The target for MoS2 (P6_3/mmc) is a band gap of 0.628 eV, within 0.008 eV. The setting to find is the biaxial strain in the (11-20) plane, and LDA (VWN) calculations in FLEUR are used for it. The geometries used here had been relaxed with PBE+D3(BJ) first. Only a fixed set of settings can be run here: -1, 0, +1 and +2 %.

We start at 0 % and get 0.691 eV. That is too high. One run alone does not tell which way to go, so the next is at +2 %. It gives 0.789 eV.

A straight line through the last two runs reaches the target at about -1.3 %. The nearest available setting is -1 %, which gives 0.631 eV. That matches 0.628 eV within the tolerance, so no more runs are needed.